## Density of AlB2As3 (P3m1) as a function of biaxial strain in the (0001) plane

Calculations in the unnamed code with r2SCAN+rVV10 are used here. They should find the biaxial strain in the (0001) plane at which AlB2As3 (P3m1) reaches a density of 4.342 g/cm³, within 0.009 g/cm³. We may pick from -0.8, 0, +0.8 and +1.6 %. No other setting can be run.

Run one is at 0 %. It yields 4.400 g/cm³.

We know that stretching a crystal usually lowers its density. The current value is too high. This points to +0.8 % as the next setting. The result is 4.337 g/cm³.

It meets the tolerance. In total the search took two runs.

Between the runs, an interpolation puts exactly 4.342 g/cm³ at about +0.737 %.